Problem: which of 9 crystals that contain iron has a mean nearest-neighbour distance of 1.959 Å, within 0.030 Å? The mean nearest-neighbour distance is calculated with PBEsol in the unnamed code, one candidate at a time. The following table lists the mean atomic mass of the candidates, which is known beforehand.

| candidate | structure | mean atomic mass (u) |
|---|---|---|
| FePdSnPb3 | C2 | 150.4 |
| FeAs2 | Pnnm | 68.6 |
| DyFe2Si2 | I4/mmm | 66.1 |
| Mn2Fe2Co | Cm | 56.1 |
| Fe4TeSO12 | Cmmm | 31.9 |
| Fe5NiC2 | C2 | 45.2 |
| V4Fe4Bi3Sb | P-43m | 98.0 |
| Mn3FeNi7Pt5 | P2 | 100.4 |
| Fe6CuPt | P4/mmm | 74.2 |

Within crystals that contain iron, earlier results show that candidates with a higher mean atomic mass mostly have a larger mean nearest-neighbour distance. The next candidate is chosen accordingly.

FePdSnPb3 is calculated first and gives 2.870 Å. To lower the result, Mn2Fe2Co is taken next, with a lower mean atomic mass of 56.1 u. It gives 2.413 Å. The last result is too high, so the next candidate has a lower mean atomic mass: Fe4TeSO12, with 31.9 u. It gives 1.810 Å. Linear estimate: mean atomic mass about 37.9 u. Nearest remaining candidate: Fe5NiC2, 45.2 u. Result: 1.876 Å. The search ends without a match. From the results so far and the rule that guided the search, the wanted crystal should have a mean atomic mass between 45.2 u and 56.1 u, but none of the untried candidates falls in that interval. The closest result was that of Fe5NiC2, at 1.876 Å.